### Setting the lattice parameter a of LiRh2As (Heusler) by pressure

The aim here is to find the pressure at which LiRh2As (Heusler) has a lattice parameter a of 5.8298 Å, give or take 0.0050 Å. Each run uses PBEsol in Quantum ESPRESSO. The available settings are limited to 0, 3, 6 and 12 GPa.

We start at 0 GPa, which gives 5.8574 Å. 3 GPa comes next, because the value is too high and pressure usually shortens the lattice parameters. This run gives 5.8277 Å. Close enough to 5.8298 Å, so no further runs are needed. For exactly 5.8298 Å, interpolating between the runs gives a setting of about 2.79 GPa.